We ask which of 10 films with (001) faces has an ionisation energy of 8.71 eV, within 0.10 eV. The ionisation energy is calculated with PBE0@PBE in GPAW, one candidate at a time. The geometries were taken from an earlier relaxation with PBE.

Earlier calculations give the band gap of each candidate, as listed in the following table.

| candidate | crystal structure | film | band gap (eV) |
|---|---|---|---|
| SrMoO4(001) | I4_1/a | 6.1 Å | 6.39 |
| ZrSnO4(001) | I4_1/amd | 3.4 Å | 2.33 |
| SnS2(001) | Fd-3m | 5.3 Å | 2.83 |
| GeO2(001) | Pbcn | 4.8 Å | 5.49 |
| Mg3Zn2O5(001) | Immm | 22.7 Å | 3.64 |
| Ta3N5(001) | Cmcm | 20.7 Å | 3.05 |
| LaNbO4(001) | I4_1/a | 5.9 Å | 7.07 |
| KNaTe(001) | Pnma | 4.7 Å | 3.20 |
| SrS(001) | – | 12 Å, Sr at the surface | 4.34 |
| Li2CO3(001) | C2/c | 5.8 Å | 7.37 |

For films with (001) faces, earlier results indicate that the ionisation energy is mostly higher where the band gap is larger. This relation helps in choosing which candidate to try. The first candidate is Ta3N5(001), and its ionisation energy comes out as 5.83 eV. That falls short of the target, which points to a larger band gap. The next candidate is SrMoO4(001) (6.39 eV), and it yields 8.70 eV. The search thus ends with this crystal, which matches the target of 8.71 eV within the tolerance. In total it took two runs.